Worked example: the pressure at which ZnTe (P6_3mc) reaches a given minimum direct gap

Worked exercise: using HSE06 in the unnamed code, determine the pressure for which the minimum direct gap of ZnTe (P6_3mc) equals 2.271 eV to within 0.020 eV. It should be borne in mind that the computations are limited to 0, 1, 2 and 4 GPa.

The opening run is made at 0 GPa, and it returns 2.171 eV.

With the first run made at a limit of the range and its value too low, settings on only one side are left for consideration. 1 GPa is selected next. The result is 2.276 eV.

That result is close enough to the target of 2.271 eV, and the search ends after two runs.

If we interpolate between the calculated points, exactly 2.271 eV corresponds to about 0.95 GPa.